Choosing among films that contain lanthanum by ionisation energy

Which crystal has an ionisation energy of 4.07 eV, within 0.07 eV? There are 11 films that contain lanthanum to choose from. We calculate the ionisation energy for one at a time, with PBEsol in Quantum ESPRESSO 7.5.

We already know the band gap of every candidate from earlier calculations. The values are as follows.

| candidate | crystal structure | film | band gap (eV) |
|---|---|---|---|
| LaSbTe(101) | P4/nmm | 7.9 Å | 0.26 |
| Ba2LaSbO6(010) | C2/m | 12.1 Å | 2.21 |
| La2CdSnO6(001) | P2_1/c | 6.0 Å | 2.15 |
| RbLaS2(11-20) | R-3m | 8.5 Å | 2.52 |
| NaLaTe2(10-10) | R-3m | 7.9 Å | 1.56 |
| LaAgF4(11-20) | R-3m | 6.2 Å | 2.70 |
| Ba2LaTaO6(010) | C2/m | 12.1 Å | 2.52 |
| KLaTi2O6(100) | I-42m | 8.2 Å | 2.34 |
| La2YCu3O6(110) | C2/m | 3.6 Å | 1.83 |
| La2ScAlO6(11-20) | R-3 | 8.3 Å | 3.60 |
| LaNbSi2O8(100) | I-4m2 | 6.9 Å | 2.61 |

For films that contain lanthanum, earlier results link the two properties: a larger band gap mostly comes with a higher ionisation energy. This tells us which candidate to try.

The search begins with RbLaS2(11-20), which gives 4.35 eV. This is too high. So we pick a crystal with a smaller band gap: Ba2LaSbO6(010), with 2.21 eV. It gives 4.94 eV. For Ba2LaSbO6(010) the value moved the wrong way. The rule of thumb fails here. The band gap alone does not decide the result. We continue. We are too high. A crystal with a smaller band gap should help. La2YCu3O6(110) has 1.83 eV and gives 4.05 eV. The search ends here, since this crystal is the one we looked for.